## Search among films that contain scandium for a target band gap

Aim of this series: pick out, from 8 films that contain scandium, a crystal with a band gap of 1.297 eV within 0.050 eV, calculating one candidate at a time with PBE in the unnamed plane-wave code.

Known from previous calculations, the mean nearest-neighbour distance of the candidates was as follows.

| candidate | crystal structure | film | mean nearest-neighbour distance (Å) |
|---|---|---|---|
| ScTaCo2(110) | P4/mmm | 8.7 Å | 2.52 |
| ScPO4(100) | I-4 | 14.3 Å | 1.61 |
| Sc2GeTe3Se(100) | Imm2 | 14.5 Å | 2.73 |
| LuScPt2Bi2(11-20) | R3m | 7.0 Å | 2.78 |
| ScAg2(110) | I4/mmm | 12.6 Å | 2.90 |
| Sc4InN5(110) | I4/mmm | 9.1 Å | 2.20 |
| YScPb(100) | I4/mmm | 4.5 Å | 3.06 |
| YSc3In3Bi2N9(010) | – | 7 Å, Bi at the surface | 2.28 |

Among films that contain scandium, a larger mean nearest-neighbour distance had mostly gone with a smaller band gap in earlier results. The search was steered by this.

1. Run 1 was on ScTaCo2(110). The band gap came to 0.000 eV.
2. Too low, so a crystal with a smaller mean nearest-neighbour distance was taken next: Sc4InN5(110) (mean nearest-neighbour distance 2.20 Å). It gave 0.904 eV.
3. The last result was below the target. Next was ScPO4(100), chosen for its smaller mean nearest-neighbour distance of 1.61 Å, and it gave 2.736 eV.

The search ended without a match. The results so far and the rule guiding the search indicated that the wanted crystal should have a mean nearest-neighbour distance between 1.61 Å and 2.20 Å, but none of the untried candidates fell in that range. The closest result was that of Sc4InN5(110), at 0.904 eV.